This search goes through 12 crystals of space group I-42m that contain phosphorus, one at a time, until one shows a bulk modulus of 65.89 GPa within 1.00 GPa. Method: PET-OMAD-S in UPET.

The candidates, with formation energy as known from earlier calculations:

| candidate | formation energy (eV/atom) |
|---|---|
| In4SbAs2P | -0.157 |
| Al4SbAs2P | -0.370 |
| Ga3InP4 | -0.342 |
| Al3InP4 | -0.474 |
| Al4AsP3 | -0.533 |
| Al4SbAsP2 | -0.386 |
| In4SbAsP2 | -0.145 |
| In4AsP3 | -0.200 |
| Al4As3P | -0.464 |
| In4As3P | -0.198 |
| Ga4Bi2SbP | -0.059 |
| Ga4SbAsP2 | -0.275 |

For crystals of space group I-42m that contain phosphorus, earlier calculations found a lower bulk modulus mostly where the formation energy is higher. The next candidate is picked on that basis.

1. A first calculation for Al4As3P gives 70.89 GPa.
2. Since the value is too high, Al4SbAsP2 is tried next for its higher formation energy of -0.386 eV/atom. It gives 69.42 GPa.
3. The value lies above the target. A higher formation energy is called for, and Ga3InP4, at -0.342 eV/atom, gives 74.82 GPa.
4. Ga3InP4 breaks the rule of thumb: its result lies further from the target. The formation energy does not settle everything, and the search continues. Since the value is too high, In4AsP3 is tried next for its higher formation energy of -0.200 eV/atom. It gives 61.92 GPa.
5. A linear estimate from the last two results points to a formation energy near -0.244 eV/atom. The closest remaining candidate is Ga4SbAsP2, at -0.275 eV/atom, which gives 66.12 GPa.

That matches the target of 65.89 GPa within the tolerance. Search done after five runs.